At which biaxial strain in the (0001) plane does the minimum direct gap of GaAlN2 (P3m1) reach 2.689 eV, within 0.010 eV? We answer this with PBEsol calculations in FLEUR. The structures used here come from an earlier relaxation with PBE. The available settings are -1.5, -0.75, 0, +0.75 and +1.5 %. Runs at any other setting are not possible.

We begin with 0 % and obtain 2.630 eV. The value is too low. We do not yet know the direction, so a second run is made at +1.5 %. The result is 2.493 eV. Fit a straight line to the last two points. It predicts the target at about -0.65 %. So we try -0.75 %, which gives 2.668 eV. Still not there. We continue in the same direction to -1.5 %, which gives 2.696 eV. This meets the target. The search is over after four runs. Between the runs, the exact value 2.689 eV lies at about -1.312 %.